This section asks one question. What biaxial strain in the (010) plane gives Si4SnC (Cm) a density of 3.456 g/cm³, within 0.007 g/cm³? Runs with PBE in VASP settle it. We can compute results at -2.25, -1.5, -0.75 and 0 %, and at no other setting.

At 0 %, the first run yields 3.363 g/cm³.

The current result is too low. Because stretching a crystal usually lowers its density, the search turned to -1.5 %, which gave 3.435 g/cm³.

The last two runs suggest, on a straight line, about -1.94 %. So the next run is at -2.25 %, the nearest setting. It gives 3.471 g/cm³.

No setting meets the target of 3.456 g/cm³. It falls between the results for -2.25 % and -1.5 %, which are neighbours. Both miss the tolerance. -2.25 % comes closest, at 3.471 g/cm³. Linear interpolation places the target near -1.94 %.

The table shows the full set of runs in their original order.

| strain (%) | density (g/cm³) |
|---|---|
| 0 | 3.363 |
| -1.5 | 3.435 |
| -2.25 | 3.471 |